Target: elastic constant C33 = 519 GPa ± 9 GPa. Candidates: 10 crystals that contain vanadium. Method: MACE-MPA-0 in MACE 0.3.16, one candidate per run.

Earlier calculations give the following values of formation energy for the candidates.

\begin{tabular}{lrr}
\hline
candidate & structure & formation energy (eV/atom) \\
\hline
V13Ni3 & P4/mmm & -0.0656 \\
Ti2V2WC5 & R-3m & -0.5615 \\
VMoSiC & P3m1 & -0.2088 \\
Ta3VC2 & P6\_3/mmc & -0.4311 \\
NbV5C3N3 & P3m1 & -0.7460 \\
VAl3 & I4/mmm & -0.2653 \\
Zr2VCN2 & I4mm & -1.1719 \\
ZrNb2VN4 & P3m1 & -1.1897 \\
TaV2MoP4 & P-6m2 & -0.7791 \\
HfTiV2Si4 & R3m & -0.3649 \\
\hline
\end{tabular}

In earlier results for crystals that contain vanadium, the elastic constant C33 mostly falls as the formation energy rises: a higher formation energy goes with a lower elastic constant C33. The candidates are chosen accordingly.

Run 1: Ti2V2WC5, 473 GPa.

The result falls short of the target. The next candidate has a lower formation energy: NbV5C3N3 (-0.7460 eV/atom), giving 487 GPa.

A straight line through the last two results puts the target at a formation energy of about -1.1677 eV/atom. Of the crystals left, Zr2VCN2 comes nearest, with -1.1719 eV/atom, and gives 472 GPa.

Deviation: the result for Zr2VCN2 lies further from the target, although its formation energy suggested otherwise. The formation energy is not decisive by itself. The search is continued. Since the value lies below the target, ZrNb2VN4 is chosen for its lower formation energy of -1.1897 eV/atom. It yields 523 GPa.

This is the crystal sought. The search is complete after four runs.